## Biaxial strain in the (10-10) plane required for a target in-plane stress in Y2O3 (P-3m1)

To find at which biaxial strain in the (10-10) plane the in-plane stress of Y2O3 (P-3m1) comes to -1.642 GPa, within 0.200 GPa, we ran calculations with CHGNet 0.3.0 in the chgnet package. Only the settings -2, -1, +1 and +2 % can be used for the calculations.

Starting at -1 %, the calculation gives -0.686 GPa.

With the result too high, the choice of the next setting follows from the fact that more stretching needs more tensile stress. Running -2 % gives -1.654 GPa. That is within the accepted range of the target, so the search finishes here.